The aim here is to find the strain along [001] under uniaxial stress at which the mean nearest-neighbour distance of TaWSe4 (C2/m) reaches 2.554 Å, within 0.001 Å. Calculations with PBE+D3(BJ) in GPAW provide the answer. Runs are available at 0, +1, +2 and +3 % and at no other settings.

The first run, at +3 %, gives 2.559 Å. It is known that stretching a crystal usually moves its atoms apart. Since the value found so far is too high, the search shifts accordingly to +2 %, where the result is 2.557 Å. The direction was right and the distance too short. Going on to 0 % gives 2.550 Å. On a linear estimate, the target lies at about +1.1 %. The nearest setting that can be used is +1 %, and it gives 2.554 Å. That is within the tolerance, so the search ends there, after four runs.

For reference, all of these runs are collected here in the sequence in which they were made.

```
strain (%),mean nearest-neighbour distance (Å)
3,2.559
2,2.557
0,2.550
1,2.554
```